## Finding the biaxial strain in the (0001) plane that gives AlGaIn2O6 (P-6m2) a target volume per atom

For AlGaIn2O6 (P-6m2), I need the biaxial strain in the (0001) plane that brings the volume per atom to 11.63 Å³, within 0.01 Å³. The runs use PBE in VASP 6.6.1. My choice is limited to -2.25, -1.5, -0.75 and 0 %.

I begin with -2.25 % and get 11.34 Å³. The value so far is too low. Since stretching a crystal usually gives it more volume, I moved to -1.5 %, which gave 11.44 Å³. A linear estimate gives about -0.07 %. I take 0 %, the nearest setting, and get 11.63 Å³. This is close enough to 11.63 Å³. The search ends after three runs.

For reference, I list the runs above in chronological order.

```json
[
  {"strain (%)": -2.25, "volume per atom (Å³)": 11.34},
  {"strain (%)": -1.5, "volume per atom (Å³)": 11.44},
  {"strain (%)": 0, "volume per atom (Å³)": 11.63}
]
```